The aim is to find the strain along [010] under uniaxial stress at which TiTa2WSi4 (Pmm2) reaches a mean nearest-neighbour distance of 2.616 Å, to within 0.001 Å. We use PET-OMAD-S calculations, run in UPET. The settings we can compute are limited to -1, -0.5, 0, +0.5 and +1 %.

At 0 %, the first run gives 2.612 Å. The value so far is too low. Since stretching a crystal usually moves its atoms apart, the next setting to try is +1 %, which gave 2.622 Å. A linear estimate based on the last two runs gives about +0.40 %. The closest available choice is +0.5 %, which yields 2.616 Å. This is close enough to the target of 2.616 Å, and the search ends after three runs.